**Finding the biaxial strain in the (001) plane that gives Al2GaIn3Sb6 (P-4m2) the wanted density**

Question for this entry: at which biaxial strain in the (001) plane does the density of Al2GaIn3Sb6 (P-4m2) come to 5.01 g/cm³ (within 0.01 g/cm³)? I answer it with MACE-MPA-0 runs in MACE. I can only run the calculations at -2, -1, 0, +1 and +2 %.

At 0 % the result is 5.05 g/cm³. So far the result is too high. I know that stretching a crystal usually lowers its density, so the next setting to try was +2 %. It gave 4.98 g/cm³.

Drawing a straight line through the last two points puts the target near +1.1 %. At +1 %, the nearest available, the result is 5.01 g/cm³. This is within tolerance, so the search ends after three runs.